Which of 11 crystals that contain cadmium has a band gap of 0.344 eV within 0.070 eV? Candidates are calculated one at a time with WC in GPAW 26.7.0. The crystal structures were relaxed beforehand with a different method, PBEsol.

Each candidate's mean atomic mass is available in advance, as listed:

```
candidate          mean atomic mass (u)
MgCdSn2O6 (R3)                    47.01
ZnCdRh4O8 (F-43m)                 51.24
CdAs2 (I4_122)                    87.42
Zn2Cd2SeS3 (P3m1)                 66.34
SrCd2P2 (P-3m1)                   74.88
Mg2ZnCd3O6 (Cm)                   45.60
Cd5HgTe3Se3 (Cm)                 115.20
MgCdSe2 (R3m)                     73.66
InCdSbS (R3m)                     95.26
ZnIn4CdO8 (F-43m)                 54.65
Mg4ZnCdO6 (Cm)                    30.92
```

Within crystals that contain cadmium, earlier results link a higher mean atomic mass to a smaller band gap in most cases. The selection relies on this.

First run: InCdSbS, giving 0.000 eV. The result is below the target, so the next candidate has a lower mean atomic mass: SrCd2P2, at 74.88 u. It gives 0.745 eV. Joining the last two results by a straight line gives a mean atomic mass of roughly 85.85 u for the target. The closest candidate left is CdAs2, with 87.42 u. It gives 0.244 eV. After three runs, the search ends with no crystal found. On the evidence and the guiding rule, the required mean atomic mass lies between 74.88 u and 87.42 u, and no remaining candidate has a mean atomic mass in that range. The nearest value obtained was that of CdAs2, 0.244 eV.